Search for the biaxial strain in the (0001) plane that brings the minimum direct gap of Ga2AsP (P3m1) to 0.99 eV, within 0.02 eV. The values are calculated with G0W0@PBE in ABINIT. The geometries come from an earlier relaxation with PBEsol. The calculations can be done at 0, +0.8, +1.6 and +2.4 % and at no other setting.

First run: +0.8 %, giving 1.26 eV. The result exceeds the target. To find the direction, a second run is made at 0 %. Result: 1.40 eV. A straight line through the last two runs reaches the target at about +2.34 %. The nearest available setting is +2.4 %. It gives 0.99 eV. That meets the tolerance, and the search stops after three runs.

The following table gives each run in the order it was made.

| strain (%) | minimum direct gap (eV) |
|---|---|
| 0.8 | 1.26 |
| 0 | 1.40 |
| 2.4 | 0.99 |